This page records a search among 12 films with (11-20) faces for an electron affinity of 1.305 eV (tolerance 0.060 eV). Calculations were done one by one with PBE in CP2K. All structures come from an earlier relaxation with PBEsol. From earlier calculations I have the band gap for every candidate:

| candidate | crystal structure | film | band gap (eV) |
|---|---|---|---|
| La2BiSb(11-20) | R-3m | 4.6 Å | 0.680 |
| GaAlSb2(11-20) | P3m1 | 8.7 Å | 0.972 |
| GaAlAs2(11-20) | R3m | 12.1 Å | 0.946 |
| GeSnTe2(11-20) | R3m | 10.7 Å | 0.382 |
| LiCrPBr(11-20) | P3m1 | 7.0 Å | 0.337 |
| SnPbSeS(11-20) | P3m1 | 4.1 Å | 1.383 |
| ScAlGaN3(11-20) | P3m1 | 4.8 Å | 1.396 |
| CrCdTeS(11-20) | P3m1 | 7.6 Å | 0.245 |
| La3YO6(11-20) | P3m1 | 3.8 Å | 2.777 |
| CaCuP(11-20) | P6_3/mmc | 4.0 Å | 0.917 |
| Zn4CdSe5(11-20) | R3m | 4.0 Å | 2.441 |
| ZnCd2Te2S(11-20) | P3m1 | 4.3 Å | 2.306 |

Earlier results for films with (11-20) faces show that those with a larger band gap mostly have a smaller electron affinity. I used this to guide the choice. I started with Zn4CdSe5(11-20), which gives 3.257 eV. To bring the value down I chose La3YO6(11-20), with a larger band gap (2.777 eV). It gives 1.313 eV. This is the crystal I was looking for, so the search ends here.